Searching crystals that contain strontium for a given transverse speed of sound

Which of these 8 crystals that contain strontium reaches a transverse speed of sound of 2.584 km/s, within 0.050 km/s? Candidates are calculated singly with PBE in the unnamed code.

For each candidate, the mean atomic mass is given:

```
candidate	structure	mean atomic mass (u)
Sr2ZrTiO6	Amm2	41.03
SrTi2PbO6	Pmm2	48.65
Sr3LiNbO6	R-3c	41.70
SrCaSn2O6	P4/mmm	46.11
BaSr2Ti3O9	P-3m1	40.01
SrCa2F6	I4/mmm	31.31
SrCd3O4	Pm-3m	61.11
Ba3SrO4	Pm-3m	70.45
```

For crystals that contain strontium, earlier results show that those with a higher mean atomic mass mostly have a lower transverse speed of sound, so the choice follows mean atomic mass.

Calculating SrCa2F6 first yields a transverse speed of sound of 3.131 km/s. This is too high, so a crystal with a higher mean atomic mass comes next: Sr3LiNbO6, with a mean atomic mass of 41.70 u. It gives 3.123 km/s. The result is above the target, so we move to a higher mean atomic mass and take SrCaSn2O6, at 46.11 u. Result: 3.855 km/s. Against the rule of thumb, SrCaSn2O6 lands further from the target. Clearly mean atomic mass alone does not decide, and we continue. To bring the value down, we choose a higher mean atomic mass. Ba3SrO4 has 70.45 u and gives 2.615 km/s. Its value matches 2.584 km/s within the tolerance, so this is the crystal looked for.